Finding the pressure at which Li6SeC (P-6m2) reaches a target mean nearest-neighbour distance

For Li6SeC (P-6m2), where does the mean nearest-neighbour distance hit 2.14 Å, to within 0.01 Å, as we vary the pressure? We find out with PBEsol in VASP 6.6.1. What we have to work with is a fixed set of settings, namely 0, 3, 6 and 9 GPa.

First we try 0 GPa. That gives 2.18 Å. What we have so far is too high. Physics helps here: pressure usually brings the atoms closer together. Following that, the next setting is 6 GPa, and it gives 2.10 Å. The linear estimate from the last two runs is about 3.0 GPa. We take 3 GPa, as close as we can get, which gives 2.14 Å. That is within the tolerance of the target, so the search stops here.